Calculations with PBEsol in CP2K are performed on one candidate at a time to find which of 11 crystals of space group R-3m has a density of 6.97 g/cm³, within 0.30 g/cm³. Known values of the mean atomic mass for the candidates are collected in the following table.

```
candidate    mean atomic mass (u)
AlNiW4                        137
AlPt                          111
Pd3Pb2Se2                     127
NaTlF2                         66
MgZnO2                         30
Sc2GeTe2Se2                    82
LaCuO2                         59
CuSbTe2                       110
ZnSnSe2                        86
PdPt                          151
AlCu                           45
```

Earlier results indicate that, within crystals of space group R-3m, the density mostly rises with the mean atomic mass: those with a higher mean atomic mass have a higher density. The search was directed on this basis. The first candidate is AlNiW4, for which a density of 13.55 g/cm³ is obtained. The result lies above the target. Accordingly, NaTlF2, whose mean atomic mass of 66 u is lower, is calculated next and gives 6.66 g/cm³. The value is too low, and Sc2GeTe2Se2, having a higher mean atomic mass of 82 u, is therefore examined. It gives 4.84 g/cm³. Contrary to expectation, the calculation of Sc2GeTe2Se2 moves the result away from the target. The mean atomic mass is thus not all that counts, and the search is continued. To raise the result, a crystal with a higher mean atomic mass is selected: CuSbTe2 (110 u). Its calculation yields 7.16 g/cm³. This crystal meets the target within the tolerance and is thus the one being looked for.